# A crystal with the wanted electron affinity among films that contain copper

The question was which of these 12 films that contain copper has an electron affinity of 4.365 eV, give or take 0.060 eV. I ran the candidates one by one with PBE in CP2K 2026.2.

Earlier calculations give the band gap for each candidate:

```
candidate          crystal structure                    film  band gap (eV)
YCuTeO(11-20)                   P3m1                   6.0 Å            1.4
ScInCu2O4(11-20)               P-3m1                   6.6 Å            0.4
CuAgAs2Te2(100)               Pmn2_1                   6.5 Å            0.7
LaCuO2(11-20)                   R-3m                   9.6 Å            2.0
InCu3O2(0001)                   R-3m                   9.8 Å            0.2
LiCuCl2(110)                       –  7 Å, Cu at the surface            1.2
AlGaCu2O4(010)                  C2/m                   5.9 Å            0.8
CaZrCu2Sn2(11-20)                R3m                   4.5 Å            0.2
GaCuO2(11-20)               P6_3/mmc                   7.6 Å            0.4
GaCuS2(110)                    I-42d                   3.8 Å            2.0
Cu2O(111)                      Pn-3m                  10.0 Å            0.5
ScCuS2(11-20)                   P3m1                   5.6 Å            1.0
```

For films that contain copper, earlier results show a clear trend. A larger band gap usually means a smaller electron affinity. So I picked candidates with that in mind.

1. The first candidate was ScCuS2(11-20). Its electron affinity came out at 3.954 eV.
2. Too low. Next was CuAgAs2Te2(100), with a smaller band gap of 0.7 eV. The result was 3.934 eV.
3. The rule of thumb failed for CuAgAs2Te2(100). Its result moved away from the target, so band gap doesn't decide everything. The search went on. To bring the value up toward the target, we pick a crystal with a smaller band gap, namely ScInCu2O4(11-20) with 0.4 eV. It yields 4.176 eV.
4. The result was below the target. So I went to a smaller band gap and chose InCu3O2(0001) (0.2 eV). That gave 4.332 eV.

That matches 4.365 eV within the tolerance. This is the one. It took four runs.